For NaBiO2 (C2/c), the strain along [001] under uniaxial stress is to be found at which the transverse strain comes to 0.425 %, with a tolerance of 0.040 %. The runs are done with PBE+D4 in CP2K. The runs are restricted to -1.5, -0.75, +0.75 and +1.5 %.

First, +1.5 % is tried. This gives -0.415 %. It is known that a crystal that is stretched in one direction usually shrinks across it. With the current value too low, the search was therefore moved to +0.75 %, which gave -0.218 %. From a straight line through the last two results, the target is expected near -1.70 %. The run is made at -1.5 % and gives 0.427 %. With this, the target of 0.425 % is met within the tolerance, and the search is ended.